At which biaxial strain in the (010) plane does the strain normal to the plane of Cu5AuSn6 (C2/m) reach 1.517 %, within 0.300 %? Calculations with PBE in VASP 6.6.1 can answer this. Runs were possible at a fixed set of settings only. These were -3, -1.5, +1.5 and +3 %.

We start at -3 %. The result is 3.357 %. The search tries -1.5 % next and gets 1.526 %. The reason for this choice is simple. The value was too high, and a crystal that is stretched in a plane usually gets thinner across it. This is close enough to the target of 1.517 %. The search stops after two runs.